This part of the work searches over pressure for V3MoO8 (Cm) until its volume per atom matches 10.87 Å³ to within 0.06 Å³, using LDA calculations in the unnamed plane-wave code. We can carry out the calculations at 0, 3, 6, 9 and 12 GPa, and at no other settings.

First up is the run at 0 GPa, which gives 10.98 Å³. Our current value is too high, and pressure lowers the volume per atom. That tells us which side to search, so the next setting was 6 GPa, giving 10.51 Å³. The target lies between the results at 0 GPa and 6 GPa, so we went to 3 GPa, in between. It gives 10.69 Å³. No setting meets the tolerance. The neighbours 0 GPa and 3 GPa bracket the target of 10.87 Å³, with 0 GPa nearer at 10.98 Å³. Drawing a straight line between their results, we would expect 10.87 Å³ at about 1.1 GPa.